Tuning the volume per atom of Si2GeO6 (C2) by biaxial strain in the (001) plane

This memo reports a search for the biaxial strain in the (001) plane at which Si2GeO6 (C2) has a volume per atom of 14.69 Å³, to within 0.05 Å³. All runs use rigid-ion Morse in LAMMPS 22 Jul 2025. Only the following settings can be checked: 0, +1.2, +2.4 and +3.6 %.

A first calculation at 0 % returns 13.74 Å³. Current result: too low. It is known that stretching a crystal usually gives it more volume. That points to +1.2 %, which gives 14.05 Å³. Drawing a straight line through the last two results puts the target near +3.7 %. At +3.6 %, the nearest setting available, the result is 14.69 Å³. That is within tolerance of the target, so the search stops here.